### How to search crystals with the cubic perovskite structure for a target density of states near the Fermi level

The task is to pick, from 8 crystals with the cubic perovskite structure, a crystal whose density of states near the Fermi level is 0.15 states/eV per atom, give or take 0.03 states/eV per atom. Each candidate is calculated in turn with LDA, using GPAW. Here are the candidates together with their mean nearest-neighbour distances, taken from earlier calculations.

```
candidate  mean nearest-neighbour distance (Å)
YGaRh3                                   2.425
CsHfF3                                   2.336
CaCuH3                                   1.909
TaClF3                                   2.158
BaMoO3                                   2.153
BaTaO3                                   2.187
AgWO3                                    2.083
YAlRh3                                   2.394
```

Earlier results for crystals with the cubic perovskite structure show that those with a larger mean nearest-neighbour distance mostly have a higher density of states near the Fermi level as well. We can use this to guide our choice among the candidates.

First we take TaClF3, for which the density of states near the Fermi level is 0.33 states/eV per atom.

Since the value exceeds the target, the next candidate should have a smaller mean nearest-neighbour distance. The calculation for AgWO3, whose mean nearest-neighbour distance is 2.083 Å, gives 0.21 states/eV per atom.

The result is above the target. Moving to a smaller mean nearest-neighbour distance leads to CaCuH3, whose mean nearest-neighbour distance is 1.909 Å. The calculation gives 0.04 states/eV per atom.

The search has now run its course without finding the crystal it was looking for. Based on the results and the rule we followed, the mean nearest-neighbour distance of that crystal should lie between 1.909 Å and 2.083 Å. The remaining candidates all lie outside this range. For reference, the closest result was that of AgWO3, at 0.21 states/eV per atom.